Finding the biaxial strain in the (001) plane that gives ZrTiNbN3 (Imm2) a chosen volume per atom

At which biaxial strain in the (001) plane does the volume per atom of ZrTiNbN3 (Imm2) come to 11.165 Å³, within 0.010 Å³? Calculations with MACE-MPA-0 in MACE answer this. Runs are available only at the following settings: -0.8, 0, +0.8 and +1.6 %.

Starting at 0 %, the calculation gives 10.992 Å³.
The value so far is too low. Since stretching a crystal usually gives it more volume, the next setting to try is +0.8 %, and it gives 11.080 Å³.
From a straight line through the two latest results, the target should be reached at roughly +1.57 %. At +1.6 %, the nearest setting available, the result is 11.168 Å³.
That is within the tolerance, so the search ends here.